This section describes a search among 10 crystals that contain tin for an effective electron mass of 0.132 mₑ, with a tolerance of 0.010 mₑ. Calculations are performed with PBE in SIESTA, one candidate at a time.

Below, each candidate is listed with its band gap from earlier calculations.

| candidate | structure | band gap (eV) |
|---|---|---|
| Hf2SnN4 | Imma | 1.3 |
| Mg2TiSnO6 | R3 | 2.9 |
| Rb2Sn2O3 | R-3m | 1.3 |
| Ca3ZrSn2O9 | Cmmm | 2.0 |
| SrZrSnPbO6 | P4/mmm | 1.3 |
| Sr3HfSn2O9 | P4/mmm | 1.2 |
| SiGe3Sn2N8 | Pm | 1.2 |
| GeSn3O8 | P2 | 0.5 |
| Hf6SiSnO16 | C2/m | 2.3 |
| Sr2HfSnO6 | Pmna | 2.2 |

Candidates are selected using a trend found in earlier results for crystals that contain tin: those with a larger band gap mostly have a larger effective electron mass.

1. A first calculation is made for Hf6SiSnO16, yielding 0.515 mₑ.
2. A smaller band gap is sought in the next candidate because the last result lies above the target. This leads to GeSn3O8, with 0.5 eV, which gives 0.132 mₑ.

This is within the tolerance around the target of 0.132 mₑ, so this crystal is the one sought. The search is ended after two runs.